# Locating a chosen effective hole mass among crystals of three elements

This search looks for an effective hole mass of 0.543 mₑ, within 0.040 mₑ, among 14 crystals of three elements. Each candidate is calculated in turn with PBE+D3(BJ) in the unnamed code.

Earlier calculations give the band gap of each candidate, as listed below.

```
candidate        band gap (eV)
Ga3SeS2 (C2/m)             1.2
Al2SbAs (P3m1)             0.4
ZrSn3S8 (P-3m1)            0.5
Mo3Se5S (Cm)               0.7
HfPtS4 (P2/m)              0.7
Zr4Se3S5 (Pm)              0.4
Cd3Br2Cl4 (P-1)            3.0
Mo2TeSe3 (P3m1)            0.6
CaMg3Cl8 (C2/m)            5.3
ZrPtS4 (P2/m)              0.6
Bi4SeS5 (Pm)               0.5
WTeS (Cm)                  0.9
Be2IBr3 (Cm)               4.9
PbGeO3 (Cmcm)              1.6
```

The choice of candidates follows a trend in earlier results for crystals of three elements. There, a larger band gap mostly comes with a larger effective hole mass.

We compute ZrSn3S8 first and obtain 0.451 mₑ. The result is too low. We therefore pick a crystal with a larger band gap: HfPtS4, at 0.7 eV. It gives 0.579 mₑ. The target, 0.543 mₑ, is thus met by this crystal. In total the search took two runs.